## Determination of the biaxial strain in the (001) plane that gives MgO2 (Pa-3) a specified mean nearest-neighbour distance

For MgO2 (Pa-3), the biaxial strain in the (001) plane is varied until the calculated mean nearest-neighbour distance equals 1.710 Å within 0.001 Å. All runs use MACE-MPA-0 in MACE. Only the following settings can be evaluated: -1.5, -1, -0.5 and 0 %.

The starting point is 0 %. The result there is 1.717 Å. With the result too high, the next setting is chosen on the side indicated by physics: stretching a crystal usually moves its atoms apart. The run at -1 % returns 1.710 Å. The result agrees with the target of 1.710 Å within the tolerance, so no further runs are needed.